Which biaxial strain in the (100) plane gives Ga3AlAs4 (I-42m) the wanted maximum zone-centre phonon frequency without LO shift

The maximum zone-centre phonon frequency without LO shift of Ga3AlAs4 (I-42m) was to be brought to 320.4 cm⁻¹, within 0.4 cm⁻¹, by choosing the biaxial strain in the (100) plane. Each run used GFN1-xTB in tblite. Runs were possible only at 0, +0.5, +1 and +1.5 %.

Run 1 was made at +1.5 % and gave 314.7 cm⁻¹. Since the opening run sat at the edge of the available settings and came out too low, only one direction was left to search. +1 % followed and returned 317.0 cm⁻¹. The direction was right, the step too small. The next run, at +0.5 %, gave 320.3 cm⁻¹. That met the target of 320.4 cm⁻¹ within the tolerance, which closed the search.